This section searches 9 crystals of space group C2/m for an effective electron mass of 0.23 mₑ ± 0.02 mₑ. Calculations use PBE in SIESTA 5.4.2, one candidate at a time.

Table: minimum direct gap per candidate, from earlier calculations.

| candidate | minimum direct gap (eV) |
|---|---|
| ScBiN2 | 0.865 |
| YScIn2N4 | 1.943 |
| K2MgHfO4 | 3.816 |
| LaMg2TaO6 | 3.186 |
| Ba2LaNbO6 | 3.119 |
| Al2Ga2SiO8 | 3.112 |
| Na2CO3 | 3.931 |
| YGaO3 | 2.803 |
| Sc3AlN4 | 1.344 |

Among crystals of space group C2/m, a larger minimum direct gap has mostly gone with a larger effective electron mass in earlier results, and the search uses this. For Na2CO3, the first candidate, the calculation gives 0.61 mₑ. The value is too high. YScIn2N4, whose minimum direct gap is smaller at 1.943 eV, is calculated next and gives 0.19 mₑ. Since the value is below the target, YGaO3 is chosen for its larger minimum direct gap (2.803 eV). Result: 0.39 mₑ. Status: no match. Expected minimum direct gap range, from the results so far and the search rule: 1.943 eV to 2.803 eV. Untried candidates in that range: none. Closest result: YScIn2N4, with 0.19 mₑ.